How to find the biaxial strain in the (100) plane that gives Al4SbAs3 (Pmm2) a wanted density

Our question is simple to state: what biaxial strain in the (100) plane brings the density of Al4SbAs3 (Pmm2) to 3.95 g/cm³, to within 0.01 g/cm³? Calculations with PET-MAD-S 1.6 in UPET 0.3.1 will tell us. Runs are available at -2.4, -1.6, -0.8 and 0 % and at no other settings.

To begin, we try 0 %. The result is 3.86 g/cm³. The result is too low, and stretching a crystal usually lowers its density. Following that, we choose -1.6 % for the next run and obtain 3.94 g/cm³. That result is close enough to 3.95 g/cm³, and we can stop.